### Tuning the volume per atom of ZrWSi2 (Pmmm) by pressure

This search aimed to find the pressure that brings the volume per atom of ZrWSi2 (Pmmm) to 15.2 Å³, within 0.1 Å³. All runs used LDA in GPAW. Calculations could be set up at 0, 3, 6 and 9 GPa and at no other settings.

Starting at 6 GPa, we obtained 14.9 Å³. Because pressure lowers the volume per atom and the last result was too low, the next setting followed directly: 3 GPa. Its run gave 15.2 Å³. This was within the tolerance, so the search ended after two runs.